At which pressure does the density of TaAlCu (Amm2) reach 10.696 g/cm³? A deviation of 0.020 g/cm³ is allowed. The runs use PET-OMAD-S in UPET. The settings at which a calculation may be performed are restricted to 0, 2, 4 and 6 GPa.

The search begins at 0 GPa. There the value is 10.581 g/cm³. So far the result was too low. It is known that pressure raises the density. That pointed to 4 GPa as the next setting. The run gave 10.835 g/cm³. A linear estimate puts the target near 1.8 GPa. The nearest setting available is 2 GPa. There the result is 10.710 g/cm³. The target is met within the tolerance. That ends the search after three runs.